Calculations at the PET-MAD-S 1.6 level with UPET 0.3.1 were used to find the biaxial strain in its plane for which the mean nearest-neighbour distance of SnPbO2 (single layer) equals 2.2747 Å to within 0.0020 Å. No runs are possible at settings other than 0, +1, +2 and +4 %.

The search was started at 0 %, where 2.2548 Å was found.

The value obtained so far was too low. Since stretching a crystal usually moves its atoms apart, the search moved to +2 %, which gave 2.2747 Å.

The deviation from the target of 2.2747 Å is smaller than the tolerance, and the search was stopped at this point.